**Step by step: matching a target band gap among crystals of space group Amm2**

Which of these 11 crystals of space group Amm2 has a band gap of 2.69 eV, to within 0.10 eV? To find out, we calculate the band gap for one candidate at a time, using PW91 in VASP.

Earlier calculations give us the mean nearest-neighbour distance of every candidate. These values are collected in the following table.

```
candidate,mean nearest-neighbour distance (Å)
KLaHf2O6,2.192
SnPbO3,2.127
HfTiPb2O6,2.043
SiGe7,2.468
Pb7C,2.734
TaWSi3Ge,2.672
KHf2BiO6,2.146
Sn7C,2.559
Zr3Ru2WSi3,2.592
PbTiO3,1.988
PbZrO3,2.114
```

Earlier calculations on crystals of space group Amm2 show a trend that guides our choice: crystals of this kind with a larger mean nearest-neighbour distance mostly have a smaller band gap.

Our first choice is Zr3Ru2WSi3, and the calculation gives 0.00 eV. Since the value is too low, a crystal with a smaller mean nearest-neighbour distance is chosen next. This is PbZrO3, with 2.114 Å, and it gives 2.68 eV. This time the result is 2.68 eV for PbZrO3, and that meets the target. In total we needed two runs.